Calculations with PBEsol in VASP locate the strain along [001] under uniaxial stress at which the uniaxial stress of TiNbCo6 (P4/mmm) comes to -4.9 GPa, accepting a deviation of 0.5 GPa. We compute this quantity only at -2, -1, +1 and +2 %.

We start at -1 % and obtain -2.3 GPa.

The value so far is too high. Since more stretching needs more tensile stress, the next run uses -2 %, which gives -4.6 GPa. The result meets the tolerance, and no further runs are needed.